Tuning the band gap of AlGaCu2O4 (P-3m1) through the strain along [0001] under uniaxial stress

This part of the report searches for the strain along [0001] under uniaxial stress that gives AlGaCu2O4 (P-3m1) a band gap of 1.615 eV, within 0.010 eV, based on calculations with r2SCAN in GPAW. The geometries were not relaxed as part of these calculations, but had been relaxed beforehand with PBEsol. Only the settings -1, 0, +1 and +2 % were available for the runs.

The search begins at +2 %, where the result is 1.538 eV. A value below the target was obtained in the first run, which used a setting at one end of the range. The search is therefore continued on the one remaining side, with +1 %. The result is 1.611 eV. Since this result lies within the tolerance, the search was complete after two runs.